For LiMnO2 (Pmmn), we search for the pressure that gives a density of 4.243 g/cm³ within 0.020 g/cm³, calculating each setting with CHGNet 0.3.0 in the chgnet package. Keep in mind that calculations are available only at 0, 2, 4 and 6 GPa, so the answer has to be one of these settings.

Starting at 0 GPa, we find 4.014 g/cm³. So far the result is too low. Recall that pressure raises the density. Following that, we try 2 GPa next and obtain 4.126 g/cm³. The linear estimate through the last two runs is about 4.1 GPa. At 4 GPa, the nearest setting available, the result is 4.247 g/cm³. That is within the tolerance, which ends the search after three runs.